Here there are 10 crystals that contain molybdenum, and the goal is the one whose c-axis thermal expansion coefficient at 300 K comes to 5.37 ×10⁻⁶/K, within 0.20 ×10⁻⁶/K. Each candidate is calculated separately with PBEsol, using Quantum ESPRESSO 7.5.

The earlier calculations give us the bulk modulus of every candidate, as the table shows:

```
candidate         bulk modulus (GPa)
MoP (NiAs type)               237.59
MoSiGe (I4mm)                 199.32
TaW2Mo (P4/mmm)               286.43
MoC (WC type)                 373.96
TaNbMo2 (P4/mmm)              242.58
MoP (WC type)                 239.14
MoSi2 (I4/mmm)                220.35
TaMo3 (P4/mmm)                264.37
WMoC2 (P-3m1)                 383.60
Al5Mo (P6_322)                127.13
```

So, going by earlier results for crystals that contain molybdenum, a higher bulk modulus mostly means a smaller c-axis thermal expansion coefficient at 300 K, and that is how the candidate is chosen. We start with MoSi2, and its c-axis thermal expansion coefficient at 300 K comes out as 7.50 ×10⁻⁶/K. The result is too high, so a crystal with a higher bulk modulus comes next: TaW2Mo, with a bulk modulus of 286.43 GPa. It gives 4.65 ×10⁻⁶/K. A straight line through the last two results puts the target at a bulk modulus of about 269.74 GPa. Among the candidates left, TaMo3 comes nearest with 264.37 GPa, and it gives 5.54 ×10⁻⁶/K. That settles it: this crystal is the one we were looking for.